Using VASP with r2SCAN, we determine the thickness of a film with (010) faces at which the minimum direct gap of KCSN (Pbcm) comes to 4.687 eV, allowing a tolerance of 0.002 eV. Runs are limited to 6.6, 9.9, 13.1 and 16.4 Å, and no intermediate settings are available.

A first calculation is made at 16.4 Å and gives 4.683 eV. At the extreme setting used first, the value was too low. Settings on one side are therefore the only ones left, and 9.9 Å was tried next. It gave 4.760 eV. With the target between the values at 9.9 Å and 16.4 Å, the next setting is 13.1 Å, lying between them. The result is 4.687 eV. The deviation from the target is now within the tolerance. In all, three runs were made.